This section describes a search among 12 crystals that contain yttrium for a phonon-limited resistivity at 300 K of 50.13 μΩ cm, with a tolerance of 2.00 μΩ cm. Calculations are performed with PBEsol in the unnamed plane-wave code, one candidate at a time.

Below, each candidate is listed with its Drude plasma energy from earlier calculations.

```
candidate,structure,Drude plasma energy (eV)
Y2C,R-3m,2.615
YMg3,Fm-3m,4.586
YIr2Si2,I4/mmm,4.435
Y3AlO,Pm-3m,4.059
La3YO,Pm-3m,4.163
Y3Mg2Al,P-3m1,3.016
Y3Mg2Sn,P-3m1,2.489
Lu2Y2O,P4/mmm,3.538
Li2YB2C,I4/mmm,4.018
Y3InO,Pm-3m,3.914
Y3ScO,Pm-3m,3.323
YPd2Si2,I4/mmm,5.421
```

The choice of candidates is guided by earlier results for crystals that contain yttrium, in which a higher Drude plasma energy mostly goes with a lower phonon-limited resistivity at 300 K.

The calculation of Y3AlO is carried out first and gives 24.16 μΩ cm.

This result is below the target, so a crystal with a lower Drude plasma energy is taken next: Y2C, whose Drude plasma energy is 2.615 eV. It gives 49.63 μΩ cm.

This crystal is therefore accepted as the one looked for, and the search is concluded.